**Dependence of the density of HfTiIr2Si4 (Pm) on the strain along [010] under uniaxial stress**

Calculations with r2SCAN, performed in the unnamed plane-wave code, are used to find the strain along [010] under uniaxial stress at which HfTiIr2Si4 (Pm) has a density of 10.247 g/cm³, allowing a deviation of 0.006 g/cm³. Calculations are available only at the settings -3, -2, -1 and 0 %.

The first run, at 0 %, gives 10.203 g/cm³. The value so far is too low. Since stretching a crystal usually lowers its density, the next run used -1 %, which gave 10.244 g/cm³. That result is within the tolerance, and the search is complete after two runs.